The task is to find the share of Br replaced by Cl at which Cs4NbBiBr12 (R-3m) has a band gap of 1.787 eV, to within 0.010 eV, using calculations with HSE06@PBE in GPAW. The structures entering these calculations come from an earlier relaxation with PBE. Only 0, 25, 66.7, 75 and 100 % are available as settings for the runs, and any answer must be chosen from among them.

A first run at 100 % gives a value of 1.880 eV. Since the first run already sat at an end of the range and came out too high, the search can only move the other way. 66.7 % gives 1.729 eV.

A straight line through the last two runs reaches the target at about 79.5 %. The nearest available setting is 75 %, and it gives 1.791 eV. That is close enough to the target of 1.787 eV, and the search stops after three runs.